At which biaxial strain in the (0001) plane does the volume per atom of FeCo7 (P-6m2) come to 10.760 Å³, within 0.030 Å³? Calculations with SevenNet-l3i5 in SevenNet answer this. Runs are possible at -0.8, 0, +0.8 and +1.6 % only.

The search begins at 0 %, which yields 10.815 Å³. So far the result is too high, and stretching a crystal usually gives it more volume. The next run therefore uses -0.8 % and yields 10.661 Å³. The search ends without a match. The results for -0.8 % and 0 %, two adjacent settings, enclose 10.760 Å³ but both miss the tolerance. Of the two, 0 % comes closest with 10.815 Å³. Interpolating linearly between them gives an estimate of about -0.29 %.